This search looks through 9 crystals with the half-Heusler structure that contain bismuth for a Young's modulus of 77 GPa, within 4 GPa. I ran PBEsol calculations in GPAW 26.7.0 for one candidate after another.

For each candidate, the mean nearest-neighbour distance from earlier calculations is as follows.

```
candidate	mean nearest-neighbour distance (Å)
YNiBi	2.76
LiCdBi	2.94
MgAgBi	2.87
NbFeBi	2.60
InNiBi	2.74
ScNiBi	2.67
MgPdBi	2.78
YPtBi	2.88
TiCoBi	2.58
```

To choose among the candidates, I rely on earlier results for crystals with the half-Heusler structure that contain bismuth, which show that those with a larger mean nearest-neighbour distance mostly have a lower Young's modulus. My first calculation was for ScNiBi. It gave 153 GPa. The result is above the target. Next came MgAgBi, with a larger mean nearest-neighbour distance of 2.87 Å, which gave 50 GPa. The two latest results, joined by a straight line, point to a mean nearest-neighbour distance of roughly 2.82 Å. I chose MgPdBi, whose mean nearest-neighbour distance of 2.78 Å is closest, and got 75 GPa. With this result inside the tolerance, I have found the crystal, after three runs.